### Finding the biaxial strain in the (001) plane that gives Al3AsN2 (I-4m2) a chosen in-plane stress

For Al3AsN2 (I-4m2), the aim is an in-plane stress of 1.130 GPa, within 0.090 GPa. The biaxial strain in the (001) plane is varied, and each setting is calculated with PBEsol in the unnamed plane-wave code. Calculations are available only at -1.5, -0.75, +0.75 and +1.5 %.

The initial run is made at -0.75 % and gives -0.235 GPa. Because more stretching needs more tensile stress, the search can respond to a value that is too low in a definite way. It continues with +1.5 %. That run gives 1.082 GPa. This lies within the tolerance of the target, and the search ends.